Biaxial strain in the (110) plane and the density of YN (rock salt)

Calculations with PBEsol in VASP show at which biaxial strain in the (110) plane the density of YN (rock salt) comes to 6.119 g/cm³, within 0.010 g/cm³. Only the settings -1.6, -0.8, 0, +0.8 and +1.6 % are available for runs.

We start at −0.8 %. The result is 6.044 g/cm³. The value so far is too low. It is known that stretching a crystal usually lowers its density. The next run therefore used −1.6 % and gave 6.116 g/cm³. This matches the target within the tolerance, so the search ends after two runs.